## Finding a crystal with a given ionisation energy among films with (11-20) faces

Among 8 films with (11-20) faces, we look for one whose ionisation energy equals 5.842 eV to within 0.050 eV. The ionisation energy is calculated with PBEsol in Quantum ESPRESSO, one candidate after another. Each candidate's band gap is already available from earlier calculations, and the table below sets these values out.

```
candidate        crystal structure             film  band gap (eV)
SiGe2Sn3(11-20)               P3m1  6.4 Å, H-capped           1.03
MgHgO2(11-20)                 P3m1            8.4 Å           0.94
GaInN2(11-20)                 P3m1            5.0 Å           0.62
GaCuS2(11-20)                 P3m1            5.6 Å           0.88
MgTiO3(11-20)                  R-3            5.1 Å           3.24
LiGaS2(11-20)                 P3m1           11.4 Å           1.58
AlP(11-20)                wurtzite            7.7 Å           1.80
Bi(11-20)                     R-3m            6.8 Å           0.15
```

Among films with (11-20) faces, a larger band gap has mostly gone together with a higher ionisation energy in earlier results. We use this trend to decide which candidate to try next. For the first candidate, GaCuS2(11-20), the ionisation energy comes to 5.322 eV. To raise the result, a candidate with a larger band gap is selected: LiGaS2(11-20) (1.58 eV), giving 5.867 eV. This crystal thus meets the target of 5.842 eV within the tolerance, and the search is complete after two runs.